The task is to find the biaxial strain in the (001) plane at which MgSiN2 (I-42d) has a strain normal to the plane of 1.8 %, to within 0.4 %, using calculations with PBEsol in VASP. Only -2.4, -1.2, +1.2 and +2.4 % are available as settings for the runs, and any answer must be chosen from among them.

As a starting point we take −2.4 %, and the result is 3.7 %. Our current result is too high, and we know that a crystal that is stretched in a plane usually gets thinner across it. This tells us which side of the range to search, and the next run, with −1.2 %, gives 1.9 %. This result is within the tolerance, which completes the search.